Determination of the pressure that yields a prescribed density in Cu2Se (Pn-3m)

For Cu2Se (Pn-3m), the pressure giving a density of 5.39 g/cm³ within 0.01 g/cm³ is searched for, using PBEsol+D3 as implemented in SIESTA 5.4.2. The settings considered here are restricted to 0, 1.5, 3 and 4.5 GPa.

The first run, at 0 GPa, yields 5.09 g/cm³. It is known that pressure raises the density. With the current value too low, the calculation was therefore repeated at 3 GPa, which yielded 5.29 g/cm³. From a straight line through the two most recent results, the target is expected at about 4.5 GPa. The run is made at 4.5 GPa, the nearest available setting, and gives 5.39 g/cm³. With this value, the target of 5.39 g/cm³ is met within the tolerance, so the search was ended after three runs.